The search described below seeks the thickness of a hydrogen-capped film with (110) faces at which Ge (diamond) has an electron affinity of 3.47 eV, within 0.03 eV, with every run done with PBEsol in Quantum ESPRESSO 7.5. Runs are available at 4, 6, 8 and 10.1 Å and at no other settings, which means the setting in question can only be one of these.

At 8 Å, the first value obtained is 3.54 eV. As the result is too high and the direction of change is not yet known, the next run is placed at 4 Å, which yields 3.13 eV.

With the target enclosed by the runs at 4 Å and 8 Å, the calculation is repeated at 6 Å, in between, yielding 3.46 eV. Since the value is within the tolerance, the search ends at this run, having used three runs in total.